For AgPt (WC type), the strain along [0001] under uniaxial stress giving a mean nearest-neighbour distance of 2.720 Å within 0.001 Å is sought by calculation (EAM, LAMMPS 22 Jul 2025). Runs can be set up at 0, +0.75, +1.5 and +2.25 %. Intermediate settings are not possible.

First run at 0 %: 2.734 Å.

The starting setting was the end of the available range, and its value was too high. The search can move in one direction only. Next: +1.5 %, giving 2.724 Å.

Straight-line estimate: +2.10 %. Next run at the nearest available setting, +2.25 %. Result 2.720 Å.

That meets the target 2.720 Å within tolerance. Search stopped after three runs.